The aim is an in-plane stress of −1.145 GPa for Na3Ag3I2O2 (P-4m2), within 0.100 GPa. The biaxial strain in the (001) plane required is searched for with PBEsol in VASP. Calculations are available for -2, -1, +1 and +2 % only.

A first run at +1 % gives 0.540 GPa. So far the value is too high. −1 % is tried next, since more stretching needs more tensile stress. It gives −0.569 GPa. A linear estimate from the last two runs places the target at about −2.0 %, so the nearest available setting, −2 %, is used. It gives −1.155 GPa. This is within the tolerance, and the search is ended.